To find which of 16 crystals that contain sulfur has an elastic constant C33 of 121 GPa within 6 GPa, I calculated the elastic constant C33 for one candidate at a time with r2SCAN in VASP. Previous calculations have already provided the volume per atom of all candidates, as shown here:

```
candidate          volume per atom (Å³)
GeS2 (P3_121)                    23.296
Cd2TeS (P4/mmm)                  24.497
Cd2TeS (P3m1)                    30.193
CdHg2Te2S (P3m1)                 32.207
TlAgS2 (I-42d)                   25.681
AgGaS2 (P3m1)                    18.845
Cd4TeS3 (P3m1)                   27.704
Cs4TeS (R-3m)                    52.505
MgS (P6_3mc)                     22.586
Cd3SeS2 (P-3m1)                  21.224
Mg2SeS (P3m1)                    24.326
SnS2 (I-42d)                     28.883
HgPb2TeS2 (P3m1)                 31.322
TaS (I4_1md)                     15.365
ScGaAg2S4 (I-42m)                22.795
Pb2TeS (P4/mmm)                  31.102
```

For crystals that contain sulfur, previous results suggest that the volume per atom and the elastic constant C33 tend to move in opposite directions. So a candidate with a larger volume per atom is likely to have a lower elastic constant C33. I started with CdHg2Te2S, which gives 74 GPa. We are below the target, so I chose Cd4TeS3, which has a smaller volume per atom (27.704 Å³). The calculation gives 89 GPa. The linear estimate through the last two runs is a volume per atom near 18.098 Å³. The best match left is AgGaS2, with 18.845 Å³, giving 184 GPa. Drawing a straight line through the last two points, the target sits near a volume per atom of 24.720 Å³. The closest remaining crystal is Cd2TeS (P4/mmm), at 24.497 Å³, which gives 114 GPa. A straight line through the last two results puts the target at a volume per atom of about 23.932 Å³. Of the remaining candidates, Mg2SeS comes nearest (24.326 Å³), and it gives 84 GPa. Contrary to the rule of thumb, Mg2SeS ends up further from the target, so other things besides the volume per atom matter. To bring the value up, the next candidate needs a smaller volume per atom. That is Cd3SeS2, with 21.224 Å³, which gives 125 GPa. So this crystal is the one, found after six runs.